The task is to find a crystal among 14 crystals that contain aluminium whose minimum direct gap is 4.4 eV. A deviation of 0.1 eV is allowed. We calculate one candidate after another with WC in SIESTA 5.4.2. The table below lists the candidates with their known mean atomic mass.

\begin{tabular}{lrr}
\hline
candidate & structure & mean atomic mass (u) \\
\hline
La5AlO9 & R3 & 57.7 \\
Al3GaS6 & R3 & 34.3 \\
ZnAlPSe & R3m & 50.6 \\
Zn2Al3InO8 & R-3m & 32.5 \\
Al2Ga3Sb3As2 & Cm & 77.8 \\
Al4Sb3P & P-43m & 63.0 \\
Sc2AlBiO6 & R3 & 42.2 \\
AlGa2N3 & Cmc2\_1 & 34.7 \\
ScAl3O6 & Cm & 22.2 \\
AlSb & wurtzite & 74.4 \\
Sc2AlInO6 & R3 & 32.8 \\
Al2CdS4 & I-4 & 42.1 \\
AlGa5N6 & P3m1 & 38.3 \\
Zn2Al3GaO8 & R-3m & 29.2 \\
\hline
\end{tabular}

For crystals that contain aluminium, earlier results link two properties. A higher mean atomic mass mostly comes with a smaller minimum direct gap. We pick candidates with this in mind. We start with La5AlO9. The result is 3.8 eV. The last result is too low. We therefore try ZnAlPSe, whose mean atomic mass of 50.6 u is lower. This gives 2.1 eV. With ZnAlPSe, the result moved in the wrong direction. The rule of thumb failed here. Other factors besides the mean atomic mass must matter. The search goes on. We are below the target. Next is ScAl3O6, with a lower mean atomic mass of 22.2 u. Its result is 4.4 eV. The result is close enough to the target. This crystal is the answer.